A set band gap sought among crystals of space group Cm

Task: find which of 10 crystals of space group Cm had a band gap of 0.857 eV, within 0.100 eV. The band gap was calculated with PBEsol in VASP, one candidate at a time. Earlier calculations had given the formation energy for every candidate. These values are listed below.

| candidate | formation energy (eV/atom) |
|---|---|
| Y2Sc2GaN5 | -1.516 |
| YAl2Ga2InAs6 | -0.367 |
| Y2SiSnO7 | -2.919 |
| NaLaZn2Ag2 | -0.140 |
| La3LuO6 | -3.506 |
| AlGa2Cd3As3Se3 | -0.430 |
| Al2Ga5InP8 | -0.402 |
| Mg5ZnO6 | -2.539 |
| Cd3Hg2Te4S | -0.294 |
| Fe3Co2Ni2 | 0.042 |

The next candidate was chosen using earlier results for crystals of space group Cm, in which a higher formation energy mostly came with a smaller band gap. The first crystal calculated was AlGa2Cd3As3Se3, with a result of 0.471 eV. To bring the value up toward the target, a lower formation energy was tried: Y2Sc2GaN5, at -1.516 eV/atom, which gave 0.620 eV. The last two results, joined by a straight line, placed the target near a formation energy of -3.243 eV/atom. The nearest candidate left, La3LuO6 at -3.506 eV/atom, was run next and gave 3.845 eV. Above target, so the search went to Mg5ZnO6, whose formation energy of -2.539 eV/atom is higher. Result: 2.609 eV. The search ended without a match. The results so far and the rule guiding the search indicated that the wanted crystal should have a formation energy between -2.539 eV/atom and -1.516 eV/atom, but none of the untried candidates fell in that range. The closest result was that of Y2Sc2GaN5, at 0.620 eV.